It is asked which of 15 crystals of space group P6_3/mmc has a formation energy of -0.4797 eV/atom, within 0.1000 eV/atom. The formation energy is calculated with vdW-DF-C09 in SIESTA for one candidate at a time. Values of the mean nearest-neighbour distance are available from earlier calculations for all candidates and are summarised in the following table.

| candidate | mean nearest-neighbour distance (Å) |
|---|---|
| LiAlO2 | 1.818 |
| SrGa2P2 | 2.571 |
| MoSe2 | 2.542 |
| LiGaO2 | 1.846 |
| MoTe2 | 2.741 |
| LiScO2 | 1.871 |
| GaSe | 2.467 |
| LaGaAu | 2.864 |
| SrInSn | 3.069 |
| ZnAg3 | 2.798 |
| SrGaSn | 2.939 |
| BaTl2 | 3.251 |
| BN | 1.458 |
| LiInO2 | 1.906 |
| CaGa2P2 | 2.529 |

In earlier results for crystals of space group P6_3/mmc, the formation energy mostly rises with the mean nearest-neighbour distance, a larger mean nearest-neighbour distance going with a higher formation energy. This trend guides the selection. The search begins with SrGaSn, and its formation energy is found to be -0.6729 eV/atom. To raise the result, a crystal with a larger mean nearest-neighbour distance is required, and SrInSn, with 3.069 Å, is selected. It gives -0.6228 eV/atom. This result is too low, so a crystal with a larger mean nearest-neighbour distance is taken next: BaTl2, with a mean nearest-neighbour distance of 3.251 Å. It gives -0.4921 eV/atom. The result lies within the tolerance of the target, so this is the crystal that was looked for, and the search is concluded after three runs.